## Finding the share of P replaced by As that gives Mg2PN3 (Cmc2_1) a chosen maximum gap near the Fermi level

For Mg2PN3 (Cmc2_1) we are looking for the share of P replaced by As that gives a maximum gap near the Fermi level of 6.06 eV, with a tolerance of 0.01 eV. The calculations use DD-r2SCANH in VASP 6.6.1. These calculations use structures that were relaxed with a different method, HSE06. The list of possible settings is short: 0, 8.33, 12.5 and 25 %. Nothing outside that list can be run.

We begin at 0 %, which gives 6.23 eV. Since the first run sat at one end of the range and its value was already too high, there is only one direction left to go. So we move to 8.33 %, which gives 6.07 eV. Close enough, so no further runs are needed.